Calculations with LDA in the unnamed plane-wave code serve to determine the strain along [100] under uniaxial stress at which Ba2IrO4 (I4/mmm) reaches a density of 8.710 g/cm³, within 0.007 g/cm³. The accessible settings are limited to -1.5, 0, +1.5 and +3 %, and no intermediate values can be run.

A first run at 0 % yields 8.669 g/cm³.

So far the result is too low, and stretching a crystal usually lowers its density. This points to −1.5 % as the next setting, which yields 8.712 g/cm³.

This meets the target of 8.710 g/cm³ within the tolerance, and no further runs are needed after two runs.

An interpolation between the runs places exactly 8.710 g/cm³ at about −1.43 %.